## Finding the biaxial strain in the (001) plane that gives BaSr2Nb3O9 (P4/mmm) the wanted mean nearest-neighbour distance

We want the biaxial strain in the (001) plane at which BaSr2Nb3O9 (P4/mmm) has a mean nearest-neighbour distance of 2.164 Å, within 0.001 Å. The calculations for this are done with PBEsol in VASP. Only the settings -2.25, -1.5, -0.75 and 0 % can be used for the runs, so we have to pick from this list.

Our first run is at 0 %. It gives 2.178 Å. The value so far is too high. Since stretching a crystal usually moves its atoms apart, the next run uses −0.75 %, and it gives 2.172 Å. If we draw a straight line through the last two results, it hits the target at about −1.75 %. We run the nearest available setting, −1.5 %, and get 2.163 Å. This falls within the tolerance, so the search is finished.

The runs described so far are gathered in the table below, from first to last.

```
strain (%),mean nearest-neighbour distance (Å)
0,2.178
-0.75,2.172
-1.5,2.163
```